The task is to find the biaxial strain in the (001) plane at which Sr2CaRuO6 (I4/m) has a mean nearest-neighbour distance of 2.063 Å, within 0.001 Å. For this, calculations are made with PBEsol in VASP 6.6.1. For this question, the settings at which runs can be carried out are -2.4, -1.6, -0.8 and 0 %, and no others.

A value of 2.068 Å is found in the first run, which is made at -0.8 %. So far the result is too high. It is known that stretching a crystal usually moves its atoms apart. Accordingly, -2.4 % is tried next, and 2.059 Å is obtained.

If a straight line is drawn through the last two results, the target is reached at about -1.69 %. The run is made at the nearest available setting, -1.6 %, and gives 2.063 Å. The difference from the target, 2.063 Å, is now within the tolerance, so the search can be ended.